This search looks for a crystal with a maximum zone-centre phonon frequency without LO shift of 764.15 cm⁻¹, within 20.00 cm⁻¹, among 14 crystals of space group P-4m2. Each candidate is calculated separately with SevenNet-l3i5 as implemented in SevenNet.

The volume per atom of each candidate is known from earlier calculations and is listed below.

\begin{tabular}{lr}
\hline
candidate & volume per atom (Å³) \\
\hline
ZnCuO2 & 12.107 \\
GaInAs2 & 26.702 \\
Si3Sn & 23.961 \\
Cu2NF & 12.020 \\
GaAlSb2 & 29.919 \\
GaTlSb2 & 34.443 \\
Al2SbAs & 27.230 \\
Fe2Co3Pt3 & 12.860 \\
HfSiO4 & 10.317 \\
Si3Ge & 21.189 \\
Hf4Ni3P8 & 14.904 \\
CdSnP2 & 26.262 \\
MnCo4Ni3 & 11.095 \\
LaNbO4 & 12.901 \\
\hline
\end{tabular}

Within crystals of space group P-4m2, earlier results associate a larger volume per atom mostly with a lower maximum zone-centre phonon frequency without LO shift, which guides the choice.

GaTlSb2 is calculated first. Its maximum zone-centre phonon frequency without LO shift is 178.85 cm⁻¹. As the result lies below the target, HfSiO4 is chosen next for its smaller volume per atom of 10.317 Å³. It yields 774.21 cm⁻¹. With this result the target of 764.15 cm⁻¹ is met within the tolerance, and the search among the crystals ends here.